Here is a search problem. For Sb4TeSeS2I4 (Pm), at which shear strain between [010] and [100] does the effective hole mass come to 1.97 mₑ within 0.01 mₑ? The runs use PBE+D4 in CP2K. The available settings are limited to 0, +1.2, +2.4 and +3.6 %.

As a starting point we take 0 %, which gives 1.73 mₑ.

We began at one end of the range and got a value below the target. The search can only continue in one direction now. Trying +2.4 % gives 1.83 mₑ.

The last step went the right way but not far enough, so we go further to +3.6 %. This gives 1.96 mₑ.

This meets the target of 1.97 mₑ within the tolerance, which took three runs in all.